# Searching crystals that contain niobium for a crystal with a target density of states near the Fermi level

I wanted to find which of 13 crystals that contain niobium has a density of states near the Fermi level of 1.136 states/eV per atom, within 0.050 states/eV per atom, calculating the density of states near the Fermi level for one candidate at a time with PBEsol in SIESTA. The geometries come from a prior relaxation with r2SCAN.

For every candidate, the mean atomic mass was known beforehand. It is listed below.

| candidate | structure | mean atomic mass (u) |
|---|---|---|
| HfTa2NbN4 | Pmm2 | 86.2 |
| ZrNbAu2 | Amm2 | 144.5 |
| BaSrZrNbO6 | F-43m | 50.5 |
| Nb6AlSn | Pm-3 | 87.9 |
| TaNb6 | I4/mmm | 105.5 |
| NbCrO4 | I-4m2 | 34.8 |
| Ta3Nb3AlPt | R3 | 130.5 |
| Nb6AlGa | Pm-3 | 81.8 |
| BaSrHfNbO6 | F-43m | 59.2 |
| Nb2SnC | P6_3/mmc | 79.1 |
| ZrNb3N4 | Pm-3m | 53.2 |
| TaNbRu2 | P4/mmm | 119.0 |
| TiNb2Mo3 | P4/mmm | 86.9 |

I guide the choice by a trend seen in earlier results for crystals that contain niobium: those with a higher mean atomic mass mostly have a higher density of states near the Fermi level.

I started with ZrNb3N4 and obtained 0.479 states/eV per atom.

Since the value falls short of the target, I took Nb6AlSn, whose mean atomic mass is higher at 87.9 u. The result was 1.440 states/eV per atom.

A straight line through the last two results puts the target at a mean atomic mass of about 76.9 u. Of the remaining candidates, Nb2SnC comes nearest (79.1 u), and it gave 0.429 states/eV per atom.

From a straight line through the last two results, the target lies at a mean atomic mass of about 85.3 u. The run for HfTa2NbN4, the nearest remaining candidate at 86.2 u, gave 0.412 states/eV per atom.

The result for HfTa2NbN4 moved away from the target, against the rule of thumb, so mean atomic mass alone does not settle the matter. I continued the search. To bring the value up, I picked TiNb2Mo3, with a higher mean atomic mass (86.9 u), and got 1.105 states/eV per atom.

That matches the target of 1.136 states/eV per atom within the tolerance, so this is the crystal I was after.